Worked exercise: using PBEsol in GPAW, determine the biaxial strain in the (11-20) plane for which the band gap of Cu5AuI6 (P3m1) equals 0.791 eV to within 0.007 eV. It should be borne in mind that the computations are limited to -2, -1, 0, +1 and +2 %.

At 0 % the calculation gives 0.766 eV.

The result falls short of the target, and one run gives no sense of direction, so the next trial is at −2 %. It returns 0.807 eV.

A straight line through the last two runs reaches the target at about −1.2 %. The nearest available setting is −1 %, which gives 0.787 eV.

This is within the tolerance, so the search stops here.

Collecting the runs together in the order in which they were made gives the following table.

| strain (%) | band gap (eV) |
|---|---|
| 0 | 0.766 |
| −2 | 0.807 |
| −1 | 0.787 |